This page tracks a search: what pressure brings the minimum direct gap of CdIn2Se4 (P-42m) to 0.97 eV, to within 0.01 eV? The calculations use PBEsol in the unnamed code. Only -1, 0, 0.9, 2.1, 4.5, 9, 15, 22.5 and 30 GPa are available as settings for the runs.

Starting at 0 GPa, we obtain 0.89 eV. This is too low, and one run does not show which way to go, so we try 4.5 GPa next. It gives 0.99 eV. The runs at 0 GPa and 4.5 GPa enclose the target, so we pick 2.1 GPa between them and obtain 0.97 eV. This lies within the tolerance, so the search stops here after three runs.

For reference, the next table shows each run from this page in the order in which it was made.

```
pressure (GPa)  minimum direct gap (eV)
0                                  0.89
4.5                                0.99
2.1                                0.97
```